**ZnCu2SiTe4 (I-42m): mean nearest-neighbour distance controlled by strain along [110] under uniaxial stress**

At which strain along [110] under uniaxial stress does ZnCu2SiTe4 (I-42m) attain a mean nearest-neighbour distance of 2.5468 Å, to within 0.0009 Å? This was determined from PBEsol calculations performed with Quantum ESPRESSO. Calculations are available only at the following settings: -3, -1.5, 0, +1.5 and +3 %.

The search started at 0 % with a result of 2.5522 Å.

Because stretching a crystal usually moves its atoms apart, a value that is too high indicates on which side the target lies. The next run was therefore made at -3 % and yielded 2.5416 Å.

From a linear estimate based on the last two runs, the target should be reached near -1.5 %. The run at -1.5 %, the nearest available setting, gives 2.5463 Å.

With the target of 2.5468 Å reproduced within the tolerance, the search is complete.

For reference, all calculations are collected below in the sequence in which they were carried out.

```
strain (%)  mean nearest-neighbour distance (Å)
0                                        2.5522
-3                                       2.5416
-1.5                                     2.5463
```